The task is to find the thickness of a film with (11-20) faces at which GeTe (R3m) has a band gap of 0.635 eV. A result within 0.001 eV counts. We use PBE in the unnamed code. We can only run the calculation at a fixed set of settings. These are 4.2, 6.3, 8.5 and 10.6 Å.

Our starting point is 8.5 Å. There the value is 0.638 eV.

We are too high, and one point says nothing about the slope. Next we run at 10.6 Å, and get 0.641 eV.

The last step went the wrong way. So we go to the other side, to 6.3 Å. It gives 0.635 eV.

That meets the tolerance. No further runs are needed.

All runs are collected in the following table. They appear in the order in which they were done.

```
thickness (Å)  band gap (eV)
8.5                    0.638
10.6                   0.641
6.3                    0.635
```